## Candidates among crystals that contain niobium for a specified shear modulus

The aim is to find, among 9 crystals that contain niobium, a crystal with a shear modulus of 32.88 GPa, to within 4.00 GPa. Each candidate is calculated in turn with PET-OMat-S in UPET.

Earlier calculations give the volume per atom of each candidate:

```
candidate     structure  volume per atom (Å³)
Nb2V3Mo3           Pmm2                15.519
Nb2Al3Pt       P6_3/mmc                15.858
Ti2NbAlRu4         R-3m                14.764
Nb2Cu3Ag           R-3m                14.968
TaNbGe           I4/mmm                17.565
TiNbMo2            Cmmm                16.457
TiNbVN3           P-6m2                 9.864
NbRu2       cubic Laves                15.698
NbC           rock salt                11.425
```

For crystals that contain niobium, earlier results show volume per atom and shear modulus mostly moving in opposite directions: a larger volume per atom usually means a lower shear modulus. I pick candidates accordingly. The search begins with NbRu2, with a shear modulus of 83.65 GPa. The result is above the target. Next is TaNbGe, whose volume per atom is larger at 17.565 Å³. It gives 33.00 GPa. This is the crystal I was looking for, so the search ends here.